For La2Si2O7 (P2_1/m), the aim is a volume per atom of 15.320 Å³, within 0.010 Å³, by adjusting the biaxial strain in the (001) plane. Each run is calculated with PET-OMat-S in UPET. No settings other than 0, +0.5, +1 and +1.5 % were accessible to the calculations.

Starting at 0 %, the result is 15.143 Å³. The value so far is too low. Since stretching a crystal usually gives it more volume, the next setting is +0.5 %, which gives 15.228 Å³. A straight line through the last two runs reaches the target at about +1.04 %. The nearest available setting, +1 %, gives 15.318 Å³. This lies within the tolerance, and the search ends after three runs.